Target: a transverse speed of sound of 2.179 km/s, within 0.070 km/s. Candidates: 12 crystals of space group Pmc2_1. Method: PBEsol in VASP 6.6.1, one candidate per run. Earlier calculations provide these mean nearest-neighbour distances for the candidates:

| candidate | mean nearest-neighbour distance (Å) |
|---|---|
| PdPtSi2 | 2.425 |
| ScInN2 | 2.107 |
| MgZnSe2 | 2.474 |
| AlTlPN | 2.114 |
| CoPtSi2 | 2.290 |
| GaInN2 | 1.998 |
| InAlN2 | 1.958 |
| ZrIr2MoSi2 | 2.473 |
| ZnBeTe2 | 2.480 |
| AlGaPN | 2.042 |
| GaAlSb2 | 2.650 |
| Zn2TeSe | 2.493 |

Earlier results for crystals of space group Pmc2_1 show that a larger mean nearest-neighbour distance mostly goes with a lower transverse speed of sound. This guides the choice.

First calculated is ZnBeTe2: 2.358 km/s. Since the result lies above the target, Zn2TeSe comes next, with a larger mean nearest-neighbour distance of 2.493 Å. Its value is 2.133 km/s. That matches the target of 2.179 km/s, so this is the crystal sought. The search ends after two runs.